At which pressure would the density of TiIr3 (Cu3Au type) come to 18.70 g/cm³, within 0.02 g/cm³? This was determined by MS-B86bl calculations in VASP. The workflow allowed runs at 0, 2, 4, 6 and 8 GPa and at no other settings.

The first run, at 8 GPa, gave 18.80 g/cm³. The run left the value too high. As pressure raises the density, the setting was moved to 4 GPa, and the result was 18.59 g/cm³. A straight line through the last two runs reached the target at about 6.1 GPa. The nearest setting available was 6 GPa, which gave 18.70 g/cm³. This met the tolerance, and no further runs were needed. In total, three runs were made.